To find the pressure that brings the mean nearest-neighbour distance of GaCuI4 (P2/m) to 2.72 Å (within 0.01 Å), a series of r2SCAN+D3(BJ) calculations was run in VASP. Runs are available only at 0, 1.5, 3, 4.5 and 6 GPa.

Starting at 0 GPa yields 2.79 Å. At this stage the value is too high. Given that pressure usually brings the atoms closer together, 1.5 GPa is the setting to try. It returns 2.77 Å. Right direction, but short of the target. Going on to 3 GPa gives 2.75 Å.

The trend is right but the step was too small, so 4.5 GPa was tried next, giving 2.74 Å. The next setting comes from a straight line through the last two runs, which hits the target at roughly 7.5 GPa. Nearest available is 6 GPa, with 2.72 Å. With 2.72 Å at 6 GPa, the target is reached in five runs.